# Searching among crystals with the rock-salt structure that contain tellurium for a prescribed volume per atom

To identify which of 9 crystals with the rock-salt structure that contain tellurium reaches a volume per atom of 28.8 Å³ within 0.4 Å³, the volume per atom is calculated candidate by candidate with SevenNet-l3i5 as implemented in SevenNet 0.13.0. The following table gives the mean atomic mass of every candidate, which is known in advance.

| candidate | mean atomic mass (u) |
|---|---|
| HgTe | 164.09 |
| AsTe | 101.26 |
| GeTe | 100.11 |
| SbTe | 124.68 |
| ZnTe | 96.49 |
| CdTe | 120.00 |
| BiTe | 168.29 |
| LaTe | 133.25 |
| CuTe | 95.57 |

The choice of candidates was guided by earlier results for crystals with the rock-salt structure that contain tellurium, according to which those with a higher mean atomic mass mostly show a larger volume per atom. Calculation of AsTe as the first candidate yields 26.2 Å³. To raise the result, a crystal with a higher mean atomic mass is selected: CdTe (120.00 u). Its calculation yields 28.8 Å³. The target of 28.8 Å³ is reached within the tolerance, and the search was completed after two runs with this crystal.